Which of 11 crystals of three elements has a Debye temperature of 189.3 K, within 20.0 K? To find out, the Debye temperature is calculated with revPBE in SIESTA for one candidate at a time. Each candidate has a mean nearest-neighbour distance known from earlier calculations. These values appear in the following table.

| candidate | structure | mean nearest-neighbour distance (Å) |
|---|---|---|
| YIn2N3 | P-3m1 | 2.4067 |
| CdPbSe2 | R-3m | 2.9795 |
| K4HgAs2 | R-3m | 3.0453 |
| Zr4HfN5 | I4/m | 2.2846 |
| Al2NiCu | P4/mmm | 2.5333 |
| LaScO3 | cubic perovskite | 2.2189 |
| HfGeO4 | Cmmm | 1.9863 |
| ScInO3 | cubic perovskite | 2.2134 |
| CaAg2O2 | C2/c | 2.1519 |
| Cu3AgCl4 | P-43m | 2.4274 |
| CsNaF2 | R-3m | 2.6749 |

In the search that follows, one guide is the trend seen earlier for crystals of three elements: where the mean nearest-neighbour distance is larger, the Debye temperature is mostly lower.

Calculated first, CsNaF2 has a Debye temperature of 219.4 K. With the last value too high, CdPbSe2 is taken next, as its mean nearest-neighbour distance (2.9795 Å) is larger. The calculation yields 190.2 K. Since this falls within the tolerance, the search is complete and this crystal is the answer.